This search examines 9 crystals of space group P-3m1 that contain nitrogen for a volume per atom of 13.73 Å³, with a tolerance of 0.20 Å³. Each candidate is calculated individually with PBEsol, using VASP 6.6.1. The following table gives the known mean atomic mass for every candidate.

| candidate | mean atomic mass (u) |
|---|---|
| W2N | 127.2 |
| LaB2N3 | 33.8 |
| V2N3 | 28.8 |
| NaTi2N3 | 26.8 |
| RhB2N3 | 27.8 |
| Zn2CdN2 | 54.2 |
| ScTaN | 80.0 |
| Ga2InN3 | 49.4 |
| Mg2BeN2 | 17.1 |

For crystals of space group P-3m1 that contain nitrogen, earlier results indicate that the volume per atom is mostly larger where the mean atomic mass is higher. This trend is used to choose the next candidate. NaTi2N3 is calculated first. Its volume per atom is 10.46 Å³. The value is below the target. A higher mean atomic mass is therefore sought, and ScTaN (80.0 u) is calculated next, giving 13.77 Å³. This crystal therefore meets the target of 13.73 Å³, and the search concludes after two runs.